Zn4SeS3 (P3m1): finding the pressure that gives a chosen minimum direct gap

This section determines the pressure at which Zn4SeS3 (P3m1) attains a minimum direct gap of 1.77 eV, with a tolerance of 0.01 eV. All runs use PBEsol in VASP 6.6.1. Only the settings 0, 1.5, 3 and 4.5 GPa can be computed.

At 0 GPa, the calculation yields 1.56 eV. With the first run at the edge of the range and its value too low, one side of the range is closed. The next run is at 1.5 GPa. Its value is 1.63 eV. By a linear estimate, the target lies at about 4.5 GPa. The closest setting we can use is 4.5 GPa, which gives 1.77 eV. The tolerance is satisfied. The search therefore ends.